The task is to find the biaxial strain in the (0001) plane at which ZrSe2 (CdI2 type) has a density of 5.825 g/cm³, to within 0.010 g/cm³. The answer is sought through LDA calculations in SIESTA. The settings open to calculation are restricted to -1.5, -0.75, 0, +0.75 and +1.5 %.

Starting at 0 %, one obtains 5.888 g/cm³.

The value so far is too high. Since stretching a crystal usually lowers its density, the next setting is +0.75 %, which gives 5.824 g/cm³.

The result meets the target within the tolerance, and the search stops here, after two runs.

Interpolated between the calculated points, a value of exactly 5.825 g/cm³ lies at about +0.738 %.